Goal: find the strain along [001] under uniaxial stress at which the density of Au2Pd10SeS (I4/mmm) equals 11.63 g/cm³ to within 0.01 g/cm³. Method: r2SCAN calculations in VASP. The available settings are -1, 0, +1 and +2 %. Values between them cannot be run.

Run 1 is at 0 % and gives 11.66 g/cm³.

At this point the result is too high. It is known that stretching a crystal usually lowers its density. Applying this, the next setting is +1 %, and the run gives 11.63 g/cm³. The result meets the target of 11.63 g/cm³ within the tolerance. The search stops here.